The question is this. Which of 16 crystals of space group P3m1 has a volume per atom of 10.362 Å³, within 0.500 Å³? The volume per atom is calculated for one candidate at a time, with r2SCAN+rVV10 in VASP. We already know the mean atomic mass of all candidates. It is listed below.

\begin{tabular}{lr}
\hline
candidate & mean atomic mass (u) \\
\hline
Sn2TeSe3 & 100 \\
AlIn3N4 & 53 \\
AlIn3P4 & 62 \\
AlGa2SbP2 & 58 \\
Ga2InBN4 & 40 \\
TaSi3Ge2C2 & 54 \\
W4Se5S3 & 102 \\
AlBiO3 & 57 \\
BSb & 66 \\
WMoTe2S2 & 100 \\
Sn3C & 92 \\
HfSi3Ge2C2 & 54 \\
GaSbP2 & 63 \\
Sn2Se3S & 84 \\
SiGe & 50 \\
Si4Ge3Sn2C3 & 50 \\
\hline
\end{tabular}

For crystals of space group P3m1, earlier results indicate that the mean atomic mass and the volume per atom tend to rise together. This informs which candidate to try.

The starting candidate is Sn2TeSe3. The value obtained is 27.067 Å³.

Too high. We move to a lower mean atomic mass and select Ga2InBN4, with 40 u. There the value is 10.323 Å³.

The search is complete after two runs. This is the crystal sought.